The question is at which biaxial strain in the (001) plane the Drude plasma energy of MgAg (CsCl type) reaches 8.505 eV, within 0.005 eV. Calculations with PBEsol in GPAW answer it. The available runs are limited to 0, +1.5, +3 and +4.5 %.

A first run is made at 0 %. The result is 8.517 eV. Too high a result at the end of the range leaves only one direction open. The first run gave such a result. The next run therefore uses +3 %. It yields 8.459 eV. Since the target lies between the values at 0 % and +3 %, the next run is at +1.5 %. This gives 8.505 eV. This is within the tolerance. The search ends here.